Among 10 crystals of space group I4/mmm, we want the one that reaches a maximum zone-centre phonon frequency without LO shift of 258 cm⁻¹, within 10 cm⁻¹. We compute the maximum zone-centre phonon frequency without LO shift with PET-OMat-S in UPET, one crystal after another. From earlier calculations we already have the volume per atom of each candidate, and we put them in a table.

```
candidate	volume per atom (Å³)
HfTaGe	18.4
Sn4PbS5	25.4
PtRu4	14.2
Ag3AuCl4	22.2
BaPd2As2	21.6
InAg4Sn2Sb	24.7
Cu2Ir	12.9
LuPd2	18.4
Zn4CBr4	18.9
TiNb2CN2	10.9
```

If we look at earlier results for crystals of space group I4/mmm, a larger volume per atom mostly comes with a lower maximum zone-centre phonon frequency without LO shift. We choose the next candidate with that in mind.

We try PtRu4 first and find 234 cm⁻¹. The result is below the target, so we go for a smaller volume per atom. With Cu2Ir, at 12.9 Å³, we get 237 cm⁻¹. That is too low, so we pick a crystal with a smaller volume per atom: TiNb2CN2, at 10.9 Å³, which gives 732 cm⁻¹. So here is where the search ends. The results so far and the rule we follow put the volume per atom we want between 10.9 Å³ and 12.9 Å³, but none of the untried candidates falls in that window. The closest we get is Cu2Ir's, at 237 cm⁻¹.